Dependence of the work function of Ti4Al2CN (P-3m1) on thickness of a film with (10-10) faces

At which thickness of a film with (10-10) faces does Ti4Al2CN (P-3m1) attain a work function of 3.863 eV, within 0.030 eV? The question was addressed by a series of PBEsol calculations in SIESTA. The crystal structures used here had previously been relaxed with PBE. Runs can be carried out at 5.3, 7.9, 10.5 and 13.1 Å and at no other settings.

The search was started at 7.9 Å, where a value of 3.440 eV was obtained. The value falls short of the target, and with a single point the direction of change is unknown. A second calculation at 5.3 Å gave 3.874 eV. This lies within the tolerance, and the search was completed.